The strain normal to the plane of WMoSe4 (Pmma) as a function of biaxial strain in the (100) plane: locating the target

This part of the work searches over biaxial strain in the (100) plane for WMoSe4 (Pmma) until its strain normal to the plane matches -1.22 % to within 0.10 %, using MACE-MPA-0+D3(BJ) calculations in MACE. The available settings are -2, -1, +1 and +2 %, and nothing in between can be run.

The first run, at -2 %, gives 1.13 %.

So far the result is too high. Since a crystal that is stretched in a plane usually gets thinner across it, we moved to -1 % next, and that gave 0.59 %.

From the last two points, a straight line hits the target at roughly +2.4 %. The closest setting on offer is +2 %, with a result of -1.19 %.

That is within the tolerance, so the search ends here after three runs.